Let's search 13 films with (110) faces for one whose minimum direct gap comes to 1.09 eV, within 0.10 eV, calculating one candidate at a time with PBEsol in the unnamed plane-wave code.

The table below lists the mean nearest-neighbour distance of each candidate, known from earlier calculations.

\begin{tabular}{lrrr}
\hline
candidate & crystal structure & film & mean nearest-neighbour distance (Å) \\
\hline
AlGa2Sb3(110) & C222\_1 & 5.8 Å & 2.62 \\
BeSnP2(110) & I-42d & 7.6 Å & 2.22 \\
Sr2HfSiO6(110) & Fm-3m & 8.2 Å & 1.95 \\
HgZnTe2(110) & I-42d & 8.9 Å & 2.64 \\
SrF2(110) & fluorite & 6.1 Å & 2.43 \\
PbSe(110) & rock salt & 13.1 Å & 2.88 \\
ScN(110) & zinc blende & 5.1 Å & 2.03 \\
In2Ge2O7(110) & C2/m & 15.7 Å & 1.83 \\
Mg3ZnO4(110) & P4/mmm & 8.5 Å & 2.10 \\
TaBO4(110) & I4\_1/amd & 13.2 Å & 1.57 \\
TaGaO4(110) & I4\_1/amd & 4.5 Å & 1.92 \\
GaP(110) & zinc blende & 3.8 Å & 2.28 \\
InAs(110) & zinc blende & 8.6 Å & 2.62 \\
\hline
\end{tabular}

Earlier results for films with (110) faces show that those with a larger mean nearest-neighbour distance mostly have a smaller minimum direct gap, so we use that to choose.

We start with TaGaO4(110), whose minimum direct gap comes out as 2.60 eV. That is too high, so a crystal with a larger mean nearest-neighbour distance comes next: GaP(110), with a mean nearest-neighbour distance of 2.28 Å. It gives 1.99 eV. If the change between the last two results were linear, the target would sit at a mean nearest-neighbour distance of about 2.81 Å. Among those left, PbSe(110) is closest at 2.88 Å. It gives 0.77 eV. Drawing a straight line through these two points, the target falls near a mean nearest-neighbour distance of 2.72 Å. Closest among the remaining crystals is HgZnTe2(110) (2.64 Å), which gives 1.14 eV. Here we have it: this crystal is the one we wanted.